**The mean nearest-neighbour distance of crystals of space group P2_1/m: locating a match**

We look for a crystal with a mean nearest-neighbour distance of 2.419 Å within 0.030 Å among 9 crystals of space group P2_1/m. Each candidate gets its own PBE+D3(BJ) calculation in VASP. The table below lists the known mean atomic mass of each candidate.

```
candidate   mean atomic mass (u)
Mo2TeSe2S                  84.92
InBiSe3                   112.14
Al2SeS                     41.25
TaVO5                      44.56
Cu2BiSbTe4                121.03
W2TeSe3                   122.03
SbAsO4                     43.45
CdCuO2                     51.99
Ga2SeS                     62.62
```

Earlier results for crystals of space group P2_1/m show that those with a higher mean atomic mass mostly have a larger mean nearest-neighbour distance. We use this to guide the choice.

The search begins with Mo2TeSe2S and obtains 2.492 Å. We need a lower mean atomic mass and take Ga2SeS, with 62.62 u. It returns 2.422 Å. This meets the target 2.419 Å, so this crystal is the one we look for. The search ends after two runs.